My aim was a crystal with an effective electron mass of 0.8 mₑ, within 0.1 mₑ, chosen from 8 crystals of 5 elements. I calculated each candidate's effective electron mass in turn with r2SCAN in the unnamed plane-wave code. The table below lists the minimum direct gap for every candidate, taken from earlier calculations.

```
candidate     structure  minimum direct gap (eV)
BaScBO3F2         P-62c                      5.9
BaLiScTeO6        F-43m                      1.8
ZnGaIn3CdO8         R3m                      1.8
SrCaTiPbO6          I-4                      2.3
CdAgAuSiS4          I-4                      1.1
Zr2HfSnSe2O6       Fmm2                      2.1
MgAg2GeSe2S2       Fmm2                      0.8
YNbSiGeO8         I-4m2                      3.5
```

Earlier results offer a useful hint for crystals of 5 elements. Those with a larger minimum direct gap mostly also have a larger effective electron mass, so I chose with that in mind.

The first candidate is MgAg2GeSe2S2, and its effective electron mass comes out as 0.2 mₑ. That is too low, so next comes a crystal with a larger minimum direct gap: ZnGaIn3CdO8, with 1.8 eV. It gives 0.2 mₑ. The result is below the target, so I picked SrCaTiPbO6, whose minimum direct gap is larger at 2.3 eV. It gives 0.4 mₑ. By a straight line through the last two points, the target should lie at a minimum direct gap near 3.3 eV. I chose YNbSiGeO8 (3.5 eV) and got 2.7 mₑ. The window I ended up with runs from 2.3 eV to 3.5 eV. That is where the minimum direct gap of the crystal I wanted ought to fall, given the rule I followed and the numbers from four runs. But none of the candidates I had yet to try has a minimum direct gap inside it. The closest was SrCaTiPbO6, at 0.4 mₑ.